## Choosing the strain along [1-100] under uniaxial stress that gives LiNbO3 (R3c) a target volume per atom

We search for the strain along [1-100] under uniaxial stress that gives LiNbO3 (R3c) a volume per atom of 10.379 Å³ within 0.010 Å³. The volume per atom is calculated with PBEsol in the unnamed code. Only the settings -3, -2, -1 and 0 % are available for calculation.

The search starts at -2 %, which gives 10.408 Å³.

The search has so far given a value that is too high. We used the fact that stretching a crystal usually gives it more volume to choose the next setting. That setting is -3 %. The result is 10.351 Å³.

Between -3 % and -2 % there is no further setting to try. The results for these two settings enclose the target of 10.379 Å³. Neither is close enough to it. The best available choice is -3 %, which gives 10.351 Å³. A linear estimate puts the target at about -2.5 %.